## Finding the shear strain between [001] and [100] that gives HfTi3Si4 (Pmmm) a chosen mean nearest-neighbour distance

At which shear strain between [001] and [100] does the mean nearest-neighbour distance of HfTi3Si4 (Pmmm) reach 2.63 Å, within 0.01 Å? This section answers the question with PBEsol calculations in VASP. You may choose only among 0, +2.25, +4.5 and +6.75 %, since no other settings can be run.

We start at +2.25 %. This gives 2.60 Å. The result lies too low. One point alone does not show the trend, so we add a run at 0 %, which yields 2.63 Å. With this result close enough to 2.63 Å, the search ends after two runs.